Finding the pressure at which WS2 (P6_3/mmc) reaches a target isotopically pure lattice thermal conductivity at 300 K

The task is to tune the pressure for WS2 (P6_3/mmc) until its isotopically pure lattice thermal conductivity at 300 K is 185.4 W/(m K), give or take 1.0 W/(m K). Each run is a PET-OMat-S+D3(BJ) calculation in UPET. The setting is limited to a fixed set. It can take 0, 2, 4 and 6 GPa, and nothing in between.

The first run is at 0 GPa. It gives 177.7 W/(m K). As the first run was made at an end of the range and fell short, there is just one direction left to explore. Trying 2 GPa gives 182.8 W/(m K). The value moved the right way. It is still short of the target. At 4 GPa, further on, it is 188.3 W/(m K). The neighbours 2 GPa and 4 GPa enclose the target of 185.4 W/(m K). Still, neither result is within the tolerance. The best available setting is 2 GPa, with 182.8 W/(m K). A linear estimate places the target at roughly 2.9 GPa.